Calculations with PET-MAD-S 1.6, performed in UPET, are used to locate the share of Ba replaced by Sr at which BaPtSb (P-6m2) has a lattice parameter c of 4.867 Å, within 0.020 Å. Calculations are available only at the following settings: 0, 33.3, 66.7 and 100 %.

A first calculation at 0 % yields 4.962 Å. With the extreme setting of the first run giving too high a result, every remaining candidate lay on a single side of it. Of these, 66.7 % was tried next, and the calculation returned 4.743 Å. A linear estimate from the two most recent results points to roughly 29 %. The closest setting that can be used is 33.3 %, and it yields 4.862 Å. With this result inside the tolerance, the search is complete after three runs.